A search among crystals of four elements for a given minimum direct gap

The question here is which of 8 crystals of four elements has a minimum direct gap of 0.837 eV, within 0.080 eV. The minimum direct gap is calculated one candidate at a time with LDA in SIESTA.

Earlier calculations provide the formation energy for every candidate, as summarised below.

| candidate | formation energy (eV/atom) |
|---|---|
| Al2GaSb2As (P3m1) | -0.218 |
| Mg2ZnCdS4 (Cm) | -1.158 |
| RbNaPb2Br6 (P4/mmm) | -1.371 |
| Mg2CdHg2Te5 (I-4m2) | -0.416 |
| MgCdGe2O6 (R3) | -2.122 |
| BaZr2PbO6 (Pmm2) | -3.420 |
| CaMgAsI (Pmm2) | -1.032 |
| Ba2ZrSnO6 (P4/mmm) | -3.239 |

Earlier results for crystals of four elements show that those with a higher formation energy mostly have a smaller minimum direct gap. This guides the choice of the next candidate.

Starting with MgCdGe2O6, we obtain a minimum direct gap of 2.562 eV. To bring the value down, we go to a higher formation energy. The candidate Al2GaSb2As, at -0.218 eV/atom, gives 0.477 eV. Following a straight line through the last two results, the target should lie near a formation energy of -0.547 eV/atom. The closest remaining candidate, Mg2CdHg2Te5 at -0.416 eV/atom, gives 0.639 eV. From a linear estimate through the last two results, the target lies near a formation energy of -0.658 eV/atom. The closest remaining candidate is CaMgAsI, at -1.032 eV/atom, which gives 1.367 eV. According to the search rule and the results of the four runs made so far, the wanted formation energy lies between -1.032 eV/atom and -0.416 eV/atom. None of the crystals not yet tried lies in that range. The search therefore ends without a match, the closest result being that of Mg2CdHg2Te5 at 0.639 eV.